We ask which of 12 crystals that contain tin has a band gap of 1.94 eV, within 0.10 eV. The band gap is calculated with WC in GPAW, one candidate at a time. All calculations start from crystal structures that were first relaxed with r2SCAN.

We start from the mean atomic mass of the candidates, which is known and listed here.

| candidate | structure | mean atomic mass (u) |
|---|---|---|
| AgSn | NiAs type | 113.29 |
| Si3Ge2Sn2PbC4 | P1 | 60.18 |
| SiGeSn2O8 | Cmm2 | 38.84 |
| Si2GeSnO8 | P3 | 31.29 |
| Sr2TiSnO6 | P4/mmm | 43.78 |
| In4Ni3Sn | P4mm | 94.26 |
| Hf2GeSnO8 | Immm | 56.36 |
| Hf2GeSnO8 | Pmmm | 56.36 |
| AuSn | NiAs type | 157.84 |
| Ba2TiSnO6 | P4/mmm | 53.72 |
| Tl2SnBr6 | Fm-3m | 111.88 |
| SnSiO4 | P2_12_12 | 35.13 |

For crystals that contain tin, earlier results indicate that the band gap is mostly smaller where the mean atomic mass is higher. This relation helps in choosing which candidate to try.

1. A first calculation on AgSn yields 0.00 eV.
2. Being below the target, this result leads us to Ba2TiSnO6, which has a lower mean atomic mass of 53.72 u. The calculation returns 2.41 eV.
3. A linear estimate from the last two results suggests a mean atomic mass near 65.34 u. The closest remaining candidate is Si3Ge2Sn2PbC4, with 60.18 u, which yields 0.00 eV.
4. As the value is too low, the next candidate should have a lower mean atomic mass. For Hf2GeSnO8 (Immm), with 56.36 u, the calculation gives 1.99 eV.

This crystal is therefore the one being looked for, and the search stops.